Using PBEsol in GPAW, we search for the strain along [001] under uniaxial stress that gives Hf2TiGeO8 (P2) a uniaxial stress of 0.9 GPa, within 0.2 GPa. The settings available for the runs were -1.5, -0.75, +0.75 and +1.5 %, and no others.

We start at -0.75 %, which gives -0.8 GPa.

The value so far is too low. Since more stretching needs more tensile stress, the next setting should lie on the side that corrects this, so we try +0.75 %, which gives 0.8 GPa. The result is within the tolerance, so the search is complete after two runs in total.